Share of Se replaced by S as a control on the lattice parameter a of HfSnSe4 (single layer)

We ask at which share of Se replaced by S the lattice parameter a of HfSnSe4 (single layer) reaches 3.6219 Å, within 0.0030 Å, and answer this with PBEsol calculations in GPAW. Calculations are available only at the following settings: 0, 37.5, 50, 75 and 100 %.

The first run, at 0 %, gives 3.7293 Å. A value that is too high at the very end of the range leaves only one direction open. The search accordingly moves to 37.5 %, where the result is 3.6793 Å.

The last two runs, joined by a straight line, point to roughly 81 %. At 75 %, the closest setting available, the value is 3.6281 Å. The last step went in the right direction but not far enough, so the next run goes further, to 100 %. It gives 3.6130 Å. The settings 75 % and 100 % are neighbours in the available range, and the target of 3.6219 Å lies between their results, yet neither result falls within the tolerance. The closest is 75 %, with 3.6281 Å. A straight line between the two results would reach the target at about 85 %.